We seek, among 13 crystals that contain lithium, a crystal with an elastic constant C11 of 262 GPa. A deviation of 10 GPa is accepted. Each candidate is calculated separately with MACE-MPA-0, using MACE.

Each candidate's mean nearest-neighbour distance is available from earlier calculations. These values appear in the table that follows.

```
candidate	structure	mean nearest-neighbour distance (Å)
Sr2Li2Mg2O5	P-3m1	2.238
NaLiNbO2	P3m1	2.158
Li2AuP	P6_3/mmc	2.525
LiAlPb2O6	P-31m	2.044
Li6FePb2	P-62m	2.837
LiInS2	R3m	2.485
LiAlO2	P4/mmm	1.873
Na3LiNb4N8	R-3m	2.218
LiBiO2	R-3m	2.404
NaLiTaNbS6	R3	2.387
LiZn3B	P6/mmm	2.316
LiAlTe2	R3m	2.609
Na3LiBr4	P-43m	2.702
```

For crystals that contain lithium, earlier results indicate that the mean nearest-neighbour distance and the elastic constant C11 tend to move in opposite directions. This informs which candidate to try. The first candidate is NaLiNbO2. Its elastic constant C11 comes out as 186 GPa. Too low. We move to a smaller mean nearest-neighbour distance and select LiAlPb2O6, with 2.044 Å. There the value is 244 GPa. The result lies below the target. We therefore turn to a crystal with a smaller mean nearest-neighbour distance: LiAlO2, at 1.873 Å. Its value is 373 GPa. The search ends here without a match. The results so far, together with the rule that guided the search, place the wanted crystal at a mean nearest-neighbour distance between 1.873 Å and 2.044 Å. None of the untried candidates lies in that range. The closest result was that of LiAlPb2O6, at 244 GPa.